Using GPAW at the PBE+D3(BJ) level, I search 17 crystals that contain vanadium for a formation energy of -0.32 eV/atom, with a tolerance of 0.08 eV/atom, calculating one candidate at a time. Below, the candidates are listed with their mean atomic mass, which is already known.

| candidate | structure | mean atomic mass (u) |
|---|---|---|
| VReTe3S | P3m1 | 108.7 |
| VPtTe2Se2 | Pm | 109.9 |
| TiVSe3S | Pm | 61.3 |
| V3ReSe2S6 | P3m1 | 57.4 |
| Nb3VTe4Se4 | P3m1 | 96.3 |
| VAsF | P3m1 | 48.3 |
| TaVMo2O11 | R3m | 40.0 |
| Ta3VSe8 | P3m1 | 102.1 |
| VInSe2S2 | P3m1 | 64.6 |
| LaVBr2N2 | Pmm2 | 62.9 |
| VOF3 | P4_1 | 24.8 |
| VSnTe4 | P3m1 | 113.3 |
| V2W2TeS7 | P3m1 | 68.5 |
| NbVSe2S2 | P-6m2 | 61.0 |
| VSnSe2S2 | C2/m | 65.3 |
| TiVI6 | P-31m | 107.5 |
| Nb3VSe4S4 | P-3m1 | 64.5 |

For crystals that contain vanadium, earlier results indicate that the formation energy is mostly higher where the mean atomic mass is higher. This guides my choice. The first candidate is Nb3VTe4Se4, for which I obtain -0.61 eV/atom. With the result below the target, I move to VReTe3S, whose mean atomic mass of 108.7 u is higher. The calculation gives -0.24 eV/atom. This crystal matches the target of -0.32 eV/atom within the tolerance, so it is the one I was looking for. The search took two runs.